Goal: among 15 crystals that contain germanium, find one with a minimum direct gap of 1.00 eV (tolerance 0.10 eV). Each candidate is calculated separately in VASP 6.6.1 at the r2SCAN level. All calculations start from structures relaxed with PBE. For each candidate the table gives the mean atomic mass, which is known beforehand.

```
candidate              mean atomic mass (u)
Si5Ge3 (R3m)                           44.8
Si3Ge3N8 (R3)                          29.6
Si3GeO8 (C2/m)                         23.7
Ge2Bi2Te5 (Cm)                        133.5
TiGe3O8 (Immm)                         32.8
Ti3GeO8 (Cm)                           28.7
GeCO4 (C2)                             24.8
ZrHfGeSnO8 (I-4)                       49.1
Mg4Si2GeSnN8 (P1)                      28.5
ScAuGe (half-Heusler)                 104.9
ZrTiGe2O6 (Pmm2)                       38.0
Si3Ge (C2/m)                           39.2
ZrHfGe2O8 (Cm)                         45.2
Zr2SiGeO8 (Cmmm)                       34.3
GePb2O6 (C222)                         64.8
```

Earlier results for crystals that contain germanium show that those with a higher mean atomic mass mostly have a smaller minimum direct gap. This guides the choice.

Run 1 is Ge2Bi2Te5. Result: 0.43 eV.

To bring the value up, GePb2O6 is chosen (mean atomic mass 64.8 u, lower). Result: 1.10 eV.

That matches. Search done after two runs.